# Screening crystals that contain lithium by minimum direct gap

This section searches 12 crystals that contain lithium for a minimum direct gap of 1.785 eV within 0.200 eV. Each candidate is calculated in turn with PBE in GPAW 26.7.0. We use crystal structures that were relaxed beforehand with PBEsol. We start from the known mean atomic mass of the candidates, listed below.

\begin{tabular}{lr}
\hline
candidate & mean atomic mass (u) \\
\hline
Li3AuH4O4 (Cm) & 24 \\
LiZnPS4 (I-4) & 33 \\
Li4SiO4 (P-1) & 13 \\
LiBeSb (P6\_3mc) & 46 \\
LiTi2BiO6 (R3) & 41 \\
LiAg2BrCl2 (P3m1) & 62 \\
Li2NbBiO6 (R-3) & 41 \\
RbLiF2 (C2/c) & 33 \\
CsLiTa2O6 (R3m) & 60 \\
LiAl4Cu3O8 (C2) & 27 \\
Li2TaNbS6 (R3) & 48 \\
Li2AuAsS4 (P-42m) & 52 \\
\hline
\end{tabular}

For crystals that contain lithium, earlier results link a higher mean atomic mass to a mostly smaller minimum direct gap, and the search relies on this link.

We begin with CsLiTa2O6, which gives 2.738 eV.

This is too high, so we turn to a crystal with a higher mean atomic mass: LiAg2BrCl2, with 62 u, which gives 1.817 eV.

With this value within the tolerance, the search has found its crystal after two runs.